The mean nearest-neighbour distance of PbZrO3 (cubic perovskite) was to be brought to 2.252 Å, within 0.002 Å, by choice of the pressure. The runs used PBE in SIESTA. No runs were possible between or beyond the listed settings, which were 0, 2, 4, 6 and 8 GPa.

The run at 0 GPa came first and gave 2.269 Å.

With the value so far too high, the search moved to the side indicated by the physics, because pressure usually brings the atoms closer together. The run at 4 GPa gave 2.251 Å. The value lay within the tolerance, which ended the search.